The question for BaMg2Pb2 (P4/nmm) is at which share of Pb replaced by Sb its formation energy reaches -0.601 eV/atom, within 0.010 eV/atom. We answer it with PBEsol calculations in VASP 6.6.1. The choice is restricted to the settings we can actually run, which are 0, 25, 50, 75 and 100 %.

First up is 25 %, giving -0.471 eV/atom. Since the result is too high and a single run gives no direction, we add a run at 0 %, which gives -0.424 eV/atom.

The straight line through the two most recent runs hits the target around 94 %. At 100 %, the nearest available setting, we get -0.622 eV/atom. With the target somewhere between 25 % and 100 %, we pick 75 % from that range. It comes out at -0.565 eV/atom. No setting hits the target. The target of -0.601 eV/atom falls between the results for 75 % and 100 %, but neither lands within the tolerance. The closest is 100 %, at -0.622 eV/atom. A straight line between the two puts the target at roughly 91 %.